This section determines, by PBE calculations in VASP 6.6.1, the biaxial strain in the (001) plane for which the strain normal to the plane of LaYAl2O6 (I-42m) is -1.2 %, within 0.2 %. The setting can take only the values -3, -1.5, +1.5 and +3 %, and no others are available for calculation.

The initial run is made at -1.5 % and gives 1.2 %. At this stage the result was too high. It is known that a crystal that is stretched in a plane usually gets thinner across it. Accordingly, the search moved to +1.5 %, where the calculated value was -1.1 %. This result lies within the tolerance, and the search ended.